This section describes a search among 12 crystals that contain nitrogen for a band gap of 0.4 eV (tolerance 0.1 eV). Candidates were calculated sequentially with AM05 in SIESTA. The mean nearest-neighbour distance of each candidate, as known from earlier calculations, is listed in the table below.

```
candidate   structure  mean nearest-neighbour distance (Å)
SiGe3Sn2N8         Pm                                1.856
GaNi3N          Pm-3m                                2.024
In4Sb3N         P-43m                                2.488
ZrInCN         P4/mmm                                2.297
Sc2AlGaN4         I-4                                1.968
TiTa3N2          P3m1                                2.135
InN         NiAs type                                2.363
Al2GaBN4        I-42m                                1.726
TaNbN2             Pc                                2.202
Ga2InN3            R3                                1.986
ZnGeN2         Pmc2_1                                1.913
AlN         rock salt                                2.027
```

Earlier results for crystals that contain nitrogen show that those with a larger mean nearest-neighbour distance mostly have a smaller band gap, and this trend was used to guide the choice of candidates.

The calculation for ZrInCN, the first candidate, gives 0.0 eV.

As the result falls short of the target, we turned to TaNbN2, whose mean nearest-neighbour distance is smaller (2.202 Å). The calculated value is 0.4 eV.

This crystal is therefore the one sought, and the search ends here.